**Zr2Ni (I4/mcm): the pressure that gives the wanted lattice parameter c**

Calculations with PBEsol in Quantum ESPRESSO are used to find the pressure at which Zr2Ni (I4/mcm) has a lattice parameter c of 5.1211 Å, to within 0.0030 Å. No settings other than 0, 1.5, 3 and 4.5 GPa were considered in the runs.

A first run at 0 GPa gives 5.1435 Å.

It is known that pressure usually shortens the lattice parameters. As the current value is too high, 1.5 GPa is run next and gives 5.1211 Å.

This result lies within the tolerance, so no further runs are made.